### Search over biaxial strain in the (001) plane for a chosen minimum direct gap in AlIn3N4 (Pm)

Search over the biaxial strain in the (001) plane for AlIn3N4 (Pm), target minimum direct gap 1.399 eV, tolerance 0.005 eV. Method HSE06@PBE, program GPAW. The crystal structures were relaxed beforehand with r2SCAN. Runs can be set up at -3, -1.5, 0, +1.5 and +3 %. Intermediate settings are not possible.

The first calculation, at 0 %, yields 1.350 eV. Too low. One run does not show which way to go, so a second run at -1.5 %: 1.386 eV.

Still short of the target. Next run further on, at -3 %: 1.398 eV. That meets the target 1.399 eV within tolerance. Search stopped after three runs.